I sought, among 12 crystals that contain tantalum, a crystal with a volume per atom of 13.052 Å³ within 0.200 Å³. The volume per atom was computed with PBE in Quantum ESPRESSO 7.5, one candidate at a time. The table below gives the mean atomic mass of every candidate, which was known before the search began.

```
candidate         structure  mean atomic mass (u)
TaNbRhRu5              Pmm2                   110
TaGe2B                  R3m                    84
LiTaN2                 R-3m                    54
TiTa4NbC6                Cm                    78
TaCdO3     cubic perovskite                    68
TaOsSb2O8               I-4                    62
Ba2TiTaO6            P4/mmm                    60
Ta5VC6                 Pmmm                    86
LaTaPb2O6            P4/mmm                    83
TiTa                 P4/mmm                   114
TaPb2BiO6             Fm-3m                    90
TaSiC2               P6_3mc                    58
```

In earlier results for crystals that contain tantalum, the mean atomic mass and the volume per atom have mostly risen together, a higher mean atomic mass going with a larger volume per atom. I follow this trend in picking the next candidate. The first candidate is TaPb2BiO6, with a volume per atom of 15.848 Å³. This is too high, so I turned to a crystal with a lower mean atomic mass: TaCdO3, whose mean atomic mass is 68 u. It gives 13.040 Å³. This is the crystal I was looking for, so the search ends here, after two runs.